This section seeks the thickness of a film with (11-20) faces that brings the mean nearest-neighbour distance of GePb2C (R3m) to 2.2691 Å, within 0.0030 Å. The calculations are done with PBEsol in VASP. Within this work, runs are possible at 4.9, 6.6, 8.2 and 9.9 Å and at no other settings.

First, 8.2 Å is tried, giving 2.2636 Å.

This is too low, and a single run does not show which way to go, so a second run is made at 9.9 Å. It gives 2.2708 Å. Since this result is close enough to the target of 2.2691 Å, the search ends.